Which of 11 crystals of three elements has a band gap of 4.443 eV, within 0.100 eV? We calculate the band gap for one candidate at a time with PBEsol0 in VASP 6.6.1. The structures used here come from an earlier relaxation with PBEsol.

Candidates and their known mean atomic mass:

| candidate | structure | mean atomic mass (u) |
|---|---|---|
| BaPbO3 | I4/mcm | 79 |
| YPtSb | half-Heusler | 135 |
| ScPtSb | half-Heusler | 121 |
| MgHgO2 | P3m1 | 64 |
| GaIn2N3 | I4/mmm | 57 |
| ZrTiO4 | Cmmm | 34 |
| YClO | P4/nmm | 47 |
| Al2SbP | P-4m2 | 52 |
| Hg2TeS | P-4m2 | 140 |
| InAlSb2 | P-4m2 | 96 |
| TiZnI6 | R-3 | 109 |

Earlier results for crystals of three elements show that those with a higher mean atomic mass mostly have a smaller band gap. This guides the choice.

1. We start with GaIn2N3. It gives 1.884 eV.
2. This is too low. So a crystal with a lower mean atomic mass is next: ZrTiO4, with 34 u. It gives 4.401 eV.

This is the one that was looked for. The search stops after two runs.